At which shear strain between [100] and [010] does the minimum direct gap of GaAlSb2 (Pmc2_1) come to 0.173 eV, within 0.009 eV? The search answers this with PBE+D3(BJ) calculations in Quantum ESPRESSO 7.5. These calculations start from structures relaxed with PBE. Calculations are available only at 0, +1.8, +3.6 and +5.4 %.

The search starts at 0 %. The result is 0.347 eV. The first run used an extreme setting. Its value was too high. Only settings on one side remain. The next run uses +1.8 %. It gives 0.299 eV. A linear estimate from the last two runs puts the target near +6.5 %. The closest setting that can be used is +5.4 %. The run there gives 0.175 eV. The result at +5.4 %, 0.175 eV, meets the target. No further run is needed.